Which of 12 crystals that contain aluminium has a band gap of 4.2 eV, within 0.3 eV? We calculate the band gap with vdW-DF in SIESTA 5.4.2, one candidate at a time. The table below lists the volume per atom for every candidate, taken from earlier calculations.

| candidate | volume per atom (Å³) |
|---|---|
| GaAlN2 (P-4m2) | 11.543 |
| AlInO3 (Imma) | 10.664 |
| Al2O3 (R3m) | 9.518 |
| ScAl2InO6 (Imm2) | 10.348 |
| Al2AsP (Pmc2_1) | 23.014 |
| CaLiAlF6 (P312) | 12.464 |
| CaLiAlF6 (P-31c) | 12.477 |
| AlB3N4 (P-43m) | 7.244 |
| AlGaIn2Sb4 (Fmm2) | 35.306 |
| TiNbAl2Ru4 (P4/mmm) | 14.987 |
| Al2CuAg (Cm) | 16.319 |
| CaLiAlF6 (P-31m) | 12.801 |

The choice of the next candidate follows a trend seen in earlier results for crystals that contain aluminium: a larger volume per atom mostly comes with a smaller band gap.

The search starts with CaLiAlF6 (P-31m). Its band gap is 2.1 eV. Since the result falls short of the target, the next candidate has a smaller volume per atom. We take AlB3N4 (7.244 Å³) and find 4.0 eV. The crystal therefore satisfies the condition, and the search stops here.